A target density among crystals with the fluorite structure

There are 13 crystals with the fluorite structure to choose from, and the target is a density of 3.44 g/cm³, within 0.30 g/cm³. Each candidate gets its own MACE-MPA-0 calculation in MACE 0.3.16. Each candidate comes with a known mean atomic mass, shown in the following table.

```
candidate,mean atomic mass (u)
HfS2,80.9
PtSn2,144.2
ZrSe2,83.1
TiCl2,39.6
HfO2,70.2
NiPt2,149.6
GeO2,34.9
HfSe2,112.1
ZrS2,51.8
SiGe2,57.8
AuSn2,144.8
CO2,14.7
TbH2,53.6
```

Guided by earlier results for crystals with the fluorite structure, the search relies on the finding that those with a higher mean atomic mass mostly show a higher density. The search starts with ZrS2, which gives 4.20 g/cm³. Above the target, then. Next in line is TiCl2, chosen for its lower mean atomic mass of 39.6 u, and it gives 3.31 g/cm³. That matches the target of 3.44 g/cm³, so this crystal is the one sought.